The task is to find the shear strain between [11-20] and [0001] at which ZrRuAs (P-62m) has a mean nearest-neighbour distance of 2.5796 Å. A result within 0.0007 Å counts. We use PBEsol in VASP 6.6.1. We can only run the calculation at a fixed set of settings. These are 0, +1.12, +2.25 and +3.38 %.

We start at 0 %. The result is 2.5941 Å. The first run sat at the edge of the available settings. Its result was too high, so every remaining candidate lies on one side. We try +2.25 % and get 2.5863 Å. Fit a straight line to the last two points. The target falls at roughly +4.2 %. So we run at +3.38 %, the nearest setting. We get 2.5800 Å. That is within the tolerance, so the search ends.